Locating a crystal with a set maximum gap near the Fermi level among gallium-doped crystals that contain nitrogen

Calculations with r2SCAN in VASP are made for one candidate at a time to find which of 13 gallium-doped crystals that contain nitrogen has a maximum gap near the Fermi level of 1.899 eV to within 0.100 eV.

The change in volume per atom of each candidate is known from earlier calculations and is listed below.

| candidate | crystal structure | defect | change in volume (%) |
|---|---|---|---|
| Ge2SiN4 | R3m | Ga-doped, cell of 28 atoms | 2.3 |
| Hf3Si3N8 | C2 | Ga-doped, cell of 28 atoms | 2.2 |
| Sn3N4 | P6_3/m | Ga-doped, cell of 28 atoms | -1.5 |
| SiGe5N8 | Pm | Ga-doped, cell of 28 atoms | 1.0 |
| Si3Ge2SnN8 | C2 | Ga-doped, cell of 28 atoms | 2.3 |
| MgSiN2 | I-42d | Ga-doped, cell of 40 atoms | -0.3 |
| Ti5SiN8 | I-4 | Ga-doped, cell of 28 atoms | -0.1 |
| BaSi6N8O | Imm2 | Ga-doped, cell of 32 atoms | 2.1 |
| Sr2SiCN4 | C2/m | Ga-doped, cell of 32 atoms | 1.0 |
| YSc2InN4 | Pmmm | Ga-doped, cell of 32 atoms | -1.6 |
| Zr3Ge3N8 | C2 | Ga-doped, cell of 28 atoms | 0.8 |
| Sc2AlInN4 | I-4m2 | Ga-doped, cell of 32 atoms | -1.1 |
| Sc2AlIn3N6 | Pm | Ga-doped, cell of 24 atoms | -0.5 |

Guiding rule, from earlier results for gallium-doped crystals that contain nitrogen: the change in volume per atom and the maximum gap near the Fermi level mostly rise together, so a larger change in volume per atom points to a larger maximum gap near the Fermi level.

Starting with Ga-doped Ti5SiN8, the calculated maximum gap near the Fermi level is 1.545 eV. The result is too low. Ga-doped Zr3Ge3N8, with a larger change in volume per atom (0.8 %), follows and gives 1.920 eV. The value agrees with 1.899 eV within tolerance, which identifies this crystal as the one being searched for.